A wanted mean nearest-neighbour distance for Fe4CoNi (Pm) by adjusting the shear strain between [100] and [010]

The question is which shear strain between [100] and [010] gives Fe4CoNi (Pm) a mean nearest-neighbour distance of 2.434 Å, with a tolerance of 0.002 Å. PET-OMat-S calculations in UPET settle it. Only the settings 0, +2.25, +4.5 and +6.75 % are available for calculation, and no values in between can be run.

The search begins at +4.5 %, with a result of 2.421 Å. That is too low, and one run does not show which way to go, so a second run follows at 0 %. It gives 2.444 Å. Drawing a straight line through the last two results puts the target near +2.0 %. The run at +2.25 %, the nearest setting, gives 2.434 Å. This is within the tolerance. The search is complete after three runs.